# Finding the biaxial strain in the (001) plane that gives YScAlN3 (Imm2) a wanted density

The question is which biaxial strain in the (001) plane gives YScAlN3 (Imm2) a density of 4.56 g/cm³, allowing a deviation of 0.01 g/cm³. I answer it with VASP, at the r2SCAN level. For this question I am restricted to runs at 0, +1.2, +2.4 and +3.6 %.

The first run, at 0 %, gives 4.83 g/cm³. So far the result is too high. It is known that stretching a crystal usually lowers its density. This points me to +2.4 %, and that run gives 4.65 g/cm³. A linear estimate from the last two runs puts the target near +3.6 %. I run at +3.6 %, the closest available setting, and get 4.56 g/cm³. This result lies close enough to 4.56 g/cm³, and the search ends after three runs.